This page records a search among 12 crystals that contain gallium for a Debye temperature of 250 K (tolerance 10 K). Each candidate was calculated individually with PET-MAD-S 1.6 as implemented in UPET. The table below lists the mean atomic mass of each candidate, which is already known.

```
candidate      structure  mean atomic mass (u)
Mg10GaTl              C2                    43
Ga6Sb3AsP2            Pm                    77
GaIn6P7              R3m                    70
Al2GaInSb4          Amm2                    91
Ga2Au2SeS3            Pm                    89
Al3Ga3SbAs3P2         Cm                    58
Al2GaInSbAsP2         Pm                    62
GaCo2CuO4           C2/m                    39
AlGa3Bi2SbP           Cm                   101
Ga2InN3            I-4m2                    49
Ga2SbAsN2           P3m1                    61
Al2Ga4As3P3           P1                    54
```

Earlier results for crystals that contain gallium show that those with a higher mean atomic mass mostly have a lower Debye temperature. This tendency guides the choice of the next candidate.

For Ga2SbAsN2, the first candidate, the calculated Debye temperature is 267 K. To lower the result, a candidate with a higher mean atomic mass is needed. Al2GaInSbAsP2, at 62 u, gives 322 K. The result for Al2GaInSbAsP2 does not follow the expected trend and moves away from the target. The mean atomic mass is therefore only a partial guide, and further candidates are considered. The next candidate is Ga6Sb3AsP2, selected for its higher mean atomic mass of 77 u, since the previous value was too high. Its result is 302 K. As the result exceeds the target, the search moves to a higher mean atomic mass. The next candidate, Ga2Au2SeS3 (89 u), yields 256 K. This is the crystal that was looked for, and the search concludes after four runs.